We want to find the biaxial strain in its plane at which PbI2 (single layer) has an ionisation energy of 6.408 eV, to within 0.008 eV, using PBEsol in GPAW. The settings open to us are -1, 0, +1 and +2 %, and no runs are possible in between.

A first run at 0 % comes out at 6.305 eV.

The value is too low, and one run cannot show which direction helps, so we add a run at +2 %, giving 6.406 eV. This meets the tolerance, and the search is finished.